Which of 14 crystals that contain magnesium comes to a Debye temperature of 454.5 K, give or take 20.0 K? To find out, r2SCAN calculations in VASP are run for one candidate at a time. Values of the mean nearest-neighbour distance from earlier calculations are available for all candidates and are shown below.

```
candidate            mean nearest-neighbour distance (Å)
Mg3Hg2Te5 (I-4m2)                                   2.81
MgHg3Te4 (P-43m)                                    2.82
Mg4Te3S (Cm)                                        2.63
Mg4HfSiO8 (F-43m)                                   1.87
LaMg3 (Fm-3m)                                       3.24
CaMg3H8 (Immm)                                      1.96
MgS (wurtzite)                                      2.45
MgHgSn2As4 (I-4)                                    2.62
Mg3Bi2 (P-3m1)                                      2.95
MgGeN2 (R3m)                                        1.87
Mg3Hg2S5 (I-4m2)                                    2.48
MgAl4PbO8 (F-43m)                                   1.97
Mg3Be2Se4S (I-4m2)                                  2.39
Mg4AsBr3Cl2 (P-62m)                                 2.56
```

The choice is guided by earlier results for crystals that contain magnesium, in which the Debye temperature mostly falls as the mean nearest-neighbour distance rises. The calculation for Mg3Hg2S5, the first candidate, yields a Debye temperature of 236.5 K. To bring the result up, a crystal with a smaller mean nearest-neighbour distance is needed, and CaMg3H8, with a mean nearest-neighbour distance of 1.96 Å, gives 623.1 K. The value is too high, which points to a larger mean nearest-neighbour distance. The next choice, Mg3Be2Se4S at 2.39 Å, yields 332.2 K. The value is too low, which points to a smaller mean nearest-neighbour distance. The next choice, MgAl4PbO8 at 1.97 Å, yields 458.2 K. This result lies within the tolerance, and the crystal is the one sought.